Which biaxial strain in the (11-20) plane gives SiC (wurtzite) an in-plane stress of 4.694 GPa, within 1.000 GPa? Runs with MEAM in LAMMPS 22 Jul 2025 settle it. No setting other than -2, -1, +1 and +2 % can be run.

The run at +2 % comes first and returns 9.782 GPa. The current result is too high. Because more stretching needs more tensile stress, the step goes to -1 %. It gives -5.346 GPa.

A linear estimate based on the last two runs gives about +1.0 %. The closest setting available is +1 %, with 5.059 GPa. That meets the target 4.694 GPa within the tolerance. Search complete after three runs.